Which of 12 crystals with the cubic perovskite structure has a volume per atom of 26.17 Å³, within 0.80 Å³? The volume per atom is calculated with PBE in VASP, one candidate at a time. Known values of the mean atomic mass for the candidates are as follows.

| candidate | mean atomic mass (u) |
|---|---|
| WMoSe3 | 103 |
| LiBeF3 | 15 |
| InMoTe3 | 119 |
| FeBiSe3 | 100 |
| HfBiBr3 | 125 |
| WSiB3 | 49 |
| RuBrF3 | 48 |
| CrPtSe3 | 97 |
| NbAgC3 | 47 |
| AuBCl3 | 63 |
| SmAuSe3 | 117 |
| RbSbS3 | 61 |

Previous calculations on crystals with the cubic perovskite structure show a tendency for the volume per atom to be larger when the mean atomic mass is higher, and this informs the selection.

1. The first candidate is CrPtSe3, whose volume per atom comes out as 24.66 Å³.
2. This is too low, so a crystal with a higher mean atomic mass is taken next: WMoSe3, whose mean atomic mass is 103 u. It gives 22.49 Å³.
3. Against the rule of thumb, WMoSe3 lies further from the target. Other factors besides the mean atomic mass evidently play a part, and the search goes on. As the value is below the target, InMoTe3 is tried next, having a higher mean atomic mass (119 u). It yields 31.15 Å³.
4. From a straight line through the last two points, a mean atomic mass of about 110 u is expected to meet the target. SmAuSe3 comes closest at 117 u and gives 25.98 Å³.

This matches the target of 26.17 Å³ within the tolerance, so the search is complete.